# Finding the strain along [0001] under uniaxial stress that gives Mg3Zn2CdSe3S3 (P31m) a set uniaxial stress

Find, with PBEsol in the unnamed plane-wave code, the strain along [0001] under uniaxial stress that gives Mg3Zn2CdSe3S3 (P31m) a uniaxial stress of 1.74 GPa within 0.20 GPa. Only the settings -2.4, -1.2, +1.2 and +2.4 % are available for runs.

The first run, at -1.2 %, gives -0.78 GPa. Because more stretching needs more tensile stress, a value that is too low calls for +2.4 %. Result: 1.68 GPa. This matches 1.74 GPa within the tolerance. The search ends after two runs.